The volume per atom of crystals of space group I-4m2 that contain boron and the choice of a crystal

We now seek, among 9 crystals of space group I-4m2 that contain boron, a crystal with a volume per atom of 8.326 Å³, allowing 0.500 Å³. The volume per atom is obtained with PBE in VASP 6.6.1 for one candidate after another.

What we know in advance is the mean atomic mass of each candidate, shown in the table below.

| candidate | mean atomic mass (u) |
|---|---|
| Ti2Ta2Ni2B | 83.69 |
| ScBSe3 | 58.54 |
| B8Bi3SbAs4 | 70.93 |
| Al2B3Sb5 | 69.52 |
| B3AsN2 | 22.56 |
| B3SbN2 | 30.37 |
| MnCoB2 | 33.87 |
| CoPdB2 | 46.74 |
| B3PN2 | 15.24 |

For crystals of space group I-4m2 that contain boron, previous results indicate that the mean atomic mass and the volume per atom tend to rise together, those with a higher mean atomic mass mostly having a larger volume per atom. We use this to pick candidates.

Starting with B3PN2, we find a volume per atom of 7.723 Å³. This is too low, so the next candidate should have a higher mean atomic mass: B3AsN2, with a mean atomic mass of 22.56 u. It gives 8.278 Å³. This crystal satisfies the search, which ends here after two runs.